# Tuning the mean nearest-neighbour distance of ZrHfTiN3 (P3m1) through the biaxial strain in the (0001) plane

Target: a mean nearest-neighbour distance of 2.220 Å for ZrHfTiN3 (P3m1), within 0.003 Å. The biaxial strain in the (0001) plane is varied in PET-MAD-S 1.6 runs with UPET. Runs are possible only at -3, -1.5, 0, +1.5 and +3 %.

At −1.5 %, the first run gives 2.192 Å. Stretching a crystal usually moves its atoms apart. With the current value too low, the next setting is 0 %, which yields 2.205 Å.

A straight line through the two latest runs hits the target at about +1.7 %. At +1.5 %, the nearest available setting, the result is 2.218 Å. The target, 2.220 Å, is reached within tolerance, so the search ends here after three runs.